For ZnCd3S4 (Cm), I searched for the share of Zn replaced by Hg that gives an effective hole mass of 0.206 mₑ within 0.010 mₑ, using calculations with LDA in GPAW. All structures were taken from an earlier relaxation with r2SCAN. I could only run the calculations at 0, 33.3, 66.7 and 100 %.

My first run, at 33.3 %, gave 0.283 mₑ. Since the result was too high and a single run did not show the direction, I ran a second calculation at 0 %, which gave 0.308 mₑ.

That step took me further from the target. I therefore went to the other side and calculated at 66.7 %, getting 0.234 mₑ. A straight line through the last two runs reaches the target at about 92 %. The nearest setting I could use was 100 %, and it gave 0.179 mₑ. My search ended without a suitable setting. The target of 0.206 mₑ falls between the results of 66.7 % and 100 %, and since these are neighbours, there is nothing in between to try. The closest result is 0.179 mₑ, for 100 %. Interpolating linearly, I would expect the target at about 84 %.

The table below lists all of my runs in the order I made them.

```
share replaced (%)  hole mass (mₑ)
33.3                         0.283
0                            0.308
66.7                         0.234
100                          0.179
```